This section traces a search for the biaxial strain in the (001) plane at which the density of TiTaVSi6 (P2) equals 6.459 g/cm³, within 0.020 g/cm³, based on AM05 calculations performed in VASP. Calculations are available only at the following settings: -3, -2, -1 and 0 %.

A first calculation at 0 % gives a value of 6.145 g/cm³. The current value is too low, and the physics offers a clear guide here: stretching a crystal usually lowers its density. Following this, the search turns to −2 %, where the value is 6.347 g/cm³.

Fitting a straight line to the last two results gives an estimate of about −3.1 %. The nearest available choice is −3 %, where the calculation returns 6.447 g/cm³. This meets the target of 6.459 g/cm³ within the tolerance, which concludes the search after three runs.